Among 12 bromine-doped crystals that contain sulfur, the search is for a crystal with a substitution energy of -0.59 eV, allowing 0.04 eV. Each candidate's substitution energy is computed in turn with MACE-MPA-0 in MACE. Previous calculations have established the distance to the site's neighbours of all the candidates, which are summarised in the table below.

\begin{tabular}{lrrr}
\hline
candidate & crystal structure & defect & mean distance to neighbours (Å) \\
\hline
MoS2 & – & Br-doped, sheet, cell of 36 atoms & 2.654 \\
SnS2 & – & Br-doped, sheet, cell of 36 atoms & 2.932 \\
CdCu2GeS4 & Pmn2\_1 & Br-doped, cell of 32 atoms & 2.759 \\
In2S3 & R-3c & Br-doped, cell of 30 atoms & 2.978 \\
Ga2S3 & Cc & Br-doped, cell of 30 atoms & 2.496 \\
MgZnSeS & Pmm2 & Br-doped, cell of 32 atoms & 2.750 \\
NaS & P6\_3/mmc & Br-doped, cell of 32 atoms & 2.897 \\
CdS & zinc blende & Br-doped, cell of 32 atoms & 2.902 \\
ZnHg3Se2S2 & Pmm2 & Br-doped, cell of 32 atoms & 2.906 \\
Zn2CdSeS2 & Imm2 & Br-doped, cell of 30 atoms & 2.765 \\
Cd3Hg3Se4S2 & P3m1 & Br-doped, cell of 36 atoms & 3.020 \\
Sb4Te3S3 & – & Br-doped, sheet, cell of 20 atoms & 3.201 \\
\hline
\end{tabular}

For bromine-doped crystals that contain sulfur, earlier work suggests a general tendency: where the distance to the site's neighbours is larger, the substitution energy is mostly lower. The search makes use of this. For Br-doped SnS2, the first crystal examined, the result is -0.45 eV. With the value above the target, Br-doped In2S3 is chosen for its larger distance to the site's neighbours of 2.978 Å. Its result is -0.53 eV. Linear estimation gives a distance to the site's neighbours of about 3.013 Å for the target. Among the candidates left, Br-doped Cd3Hg3Se4S2 lies nearest at 3.020 Å, and its result is -0.33 eV. Contrary to expectation, Br-doped Cd3Hg3Se4S2 lies further from the target. The distance to the site's neighbours alone does not decide the outcome, and the search goes on. With the value above the target, Br-doped Sb4Te3S3 is chosen for its larger distance to the site's neighbours of 3.201 Å. Its result is -0.61 eV. With this value close to -0.59 eV, the search has found its crystal after four runs.